Ta6Mo (C2/m): the strain along [010] under uniaxial stress required for a prescribed volume per atom

The aim was to find the strain along [010] under uniaxial stress that brings the volume per atom of Ta6Mo (C2/m) to 17.329 Å³, within a tolerance of 0.008 Å³, on the basis of PBEsol calculations carried out in the unnamed code. Runs can be carried out only at 0, +1, +2 and +3 %, with no intermediate settings.

Starting at 0 %, we obtain 17.276 Å³. With the current value too low, the choice of the next setting follows from the fact that stretching a crystal usually gives it more volume. Accordingly, +2 % is calculated next and yields 17.379 Å³. According to a linear estimate from the last two runs, the target is reached at about +1.0 %. At +1 %, the closest available setting, we find 17.325 Å³. This value is within the tolerance, so the search ends after three runs.